The task is to identify, from 13 crystals of space group I-42m that contain oxygen, a crystal whose formation energy equals -2.658 eV/atom within 0.070 eV/atom. I proceed candidate by candidate, calculating the formation energy with r2SCAN in VASP. The table below gives the mean nearest-neighbour distance for each candidate, as obtained in earlier calculations.

<table>
<tr><th>candidate</th><th>mean nearest-neighbour distance (Å)</th></tr>
<tr><td>BaCaHf2O6</td><td>2.1846</td></tr>
<tr><td>Li3PO4</td><td>1.6967</td></tr>
<tr><td>BaSrHf2O6</td><td>2.2068</td></tr>
<tr><td>NaLaTi2O6</td><td>2.0631</td></tr>
<tr><td>NaLaZr2O6</td><td>2.1822</td></tr>
<tr><td>Li3VO4</td><td>1.8106</td></tr>
<tr><td>InAgSi2O6</td><td>1.9126</td></tr>
<tr><td>Zr2InAgO6</td><td>2.1596</td></tr>
<tr><td>Hf2TiNbO8</td><td>1.9739</td></tr>
<tr><td>SrCaZr2O6</td><td>2.1793</td></tr>
<tr><td>NaLaHf2O6</td><td>2.1586</td></tr>
<tr><td>CaSn2PbO6</td><td>2.1536</td></tr>
<tr><td>LaSn2O6</td><td>2.0881</td></tr>
</table>

In earlier results for crystals of space group I-42m that contain oxygen, the mean nearest-neighbour distance and the formation energy have mostly moved in opposite directions, a larger mean nearest-neighbour distance going with a lower formation energy. I follow this trend in picking the next candidate. I began with Hf2TiNbO8, for which the formation energy comes out as -3.451 eV/atom. As the value is too low, I went on to Li3PO4, whose mean nearest-neighbour distance of 1.6967 Å is smaller. The calculation gives -2.633 eV/atom. This is the crystal I was looking for, so the search ends here, after two runs.